The task is to find the biaxial strain in the (001) plane at which NiPS3 (C2/m) has a volume per atom of 18.73 Å³. A result within 0.05 Å³ counts. We use PET-OMat-S+D3(BJ) in UPET 0.3.1. The answer must come from the settings we can actually run. Those are 0, +1, +2 and +3 %, and only those.

First try: 0 %. This gives 17.79 Å³. Physics tells us that stretching a crystal usually gives it more volume. The value is too low, so we step to +2 %. The result is 18.40 Å³. A linear estimate gives about +3.1 %. We pick +3 %, the closest available setting. The run gives 18.70 Å³. The result lies within the tolerance. The search is over after three runs.